# The Drude plasma energy of Sc (hcp) as a function of pressure

For Sc (hcp), we seek the pressure at which the Drude plasma energy comes to 4.06 eV within 0.01 eV, using PBE calculations in VASP. Calculations are available only at 0, 1.5, 3 and 4.5 GPa, so the answer must be chosen from these settings.

The search begins at 3 GPa with a value of 3.97 eV.

The result lies below the target, but one run cannot tell which way the setting should move. A run at 0 GPa gives 3.77 eV.

From a linear estimate based on the last two runs, the target should lie near 4.3 GPa. The run at 4.5 GPa, the nearest available setting, gives 4.06 eV.

With this result inside the tolerance, the search stops.